### Searching crystals of space group Pm that contain oxygen for a target effective electron mass

The search covers 11 crystals of space group Pm that contain oxygen and looks for an effective electron mass of 0.082 mₑ ± 0.020 mₑ. Each candidate gets its own PBE calculation in the unnamed plane-wave code. Each candidate already has a calculated band gap. The values are these:

```
candidate      band gap (eV)
BaZnSeO                 0.97
CaZn3O4                 1.31
Ba4ZnCd3Se4O4           0.62
Be2Al3GaO8              3.77
Zn3CdO4                 0.34
Mg3CdGe4O8              1.39
ZrHfGe2O8               3.70
Ba4Zn3CdSe4O4           0.60
ZrHfSi2O8               4.22
Si2GeSnO8               2.02
Mg3ZnSn2O8              2.29
```

In crystals of space group Pm that contain oxygen, a larger band gap usually comes with a larger effective electron mass, according to earlier results. The search relies on this. The first candidate is Ba4Zn3CdSe4O4, with an effective electron mass of 0.317 mₑ. The result exceeds the target. We move to a smaller band gap and pick Zn3CdO4 (0.34 eV), which gives 0.082 mₑ. The value falls within the tolerance, which makes this the crystal the search looks for.